## The ionisation energy of films that contain potassium: a targeted search

Aim of this experiment: find, among 15 films that contain potassium, one with an ionisation energy of 2.6 eV (tolerance 0.2 eV). Method: PBEsol in the unnamed plane-wave code, one candidate after the other. For each candidate, the band gap is known from previous calculations, as listed here.

| candidate | crystal structure | film | band gap (eV) |
|---|---|---|---|
| KAgSiO3(001) | C2/c | 10.0 Å | 2.1 |
| KLaTiO4(100) | P4/nmm | 7.6 Å | 3.0 |
| KAg2AsO4(100) | I-42m | 14.7 Å | 0.4 |
| K2ZnCdBi2(11-20) | P-6m2 | 4.8 Å | 1.0 |
| K2BiSbTe4(010) | C2/m | 8.9 Å | 1.2 |
| K4HfCS6(010) | Imm2 | 17.0 Å | 1.6 |
| K2TiF6(10-10) | P-3m1 | 19.8 Å | 5.0 |
| KCSN(010) | Pbcm | 13.1 Å | 4.1 |
| KNa2AsO4(100) | I-42m | 8.6 Å | 3.2 |
| KNa2Cl3(010) | Immm | 11.8 Å | 4.9 |
| KBiS2(11-20) | R-3m | 8.2 Å | 2.0 |
| Cs3K2AgSb2(11-20) | R-3m | 9.3 Å | 0.3 |
| KBrO3(11-20) | R3m | 5.9 Å | 4.5 |
| KNaSe(110) | half-Heusler | 12.9 Å | 1.8 |
| K2PtC2(11-20) | P-3m1 | 12.7 Å | 0.3 |

The choice is guided by earlier results for films that contain potassium. In those, crystals with a larger band gap mostly show a higher ionisation energy. Run 1: K2ZnCdBi2(11-20), which gives 3.6 eV. Too high. The next candidate should have a smaller band gap, so we take Cs3K2AgSb2(11-20), whose band gap is 0.3 eV. Result: 2.6 eV. That meets the target of 2.6 eV, so the search stops with this crystal.